Biaxial strain in its plane as a control of the maximum zone-centre phonon frequency without LO shift in RhO2 (single layer)

Using PBE in CP2K, we search for the biaxial strain in its plane at which RhO2 (single layer) has a maximum zone-centre phonon frequency without LO shift of 540.22 cm⁻¹, to within 2.00 cm⁻¹. Calculations are available only at -2, -1, 0, +1 and +2 %.

A first run at 0 % returns 527.97 cm⁻¹. With the value too low and only one point available, the direction is unclear. A second run at +2 % gives 502.01 cm⁻¹.

Drawing a straight line through the last two results gives about -0.9 % for the target. At -1 %, the nearest setting available, the result is 541.05 cm⁻¹. This result lies within the tolerance, which ends the search after three runs.

The runs described above are listed below in the order in which they were made.

```json
[
  {"strain (%)": 0, "max. phonon at Γ, no LO shift (cm⁻¹)": 527.97},
  {"strain (%)": 2, "max. phonon at Γ, no LO shift (cm⁻¹)": 502.01},
  {"strain (%)": -1, "max. phonon at Γ, no LO shift (cm⁻¹)": 541.05}
]
```